Finding the share of Ca replaced by Cd that gives CaF2 (fluorite) a target volume per atom

For CaF2 (fluorite), I want the share of Ca replaced by Cd that puts the volume per atom at 13.48 Å³, within 0.02 Å³. The runs use HISS+SOC in the unnamed code. The available settings are 0, 25, 50, 75 and 100 %, and I have no runs between them.

At 100 %, the first result is 13.03 Å³. The first run uses the setting at one end of the range and gives a value that is too low. Only settings on one side remain, so 50 % comes next. It gives 13.26 Å³. A straight line through the last two runs reaches the target at about 2 %. The nearest available setting is 0 %, which gives 13.48 Å³. This result is within the tolerance, which ends the search after three runs.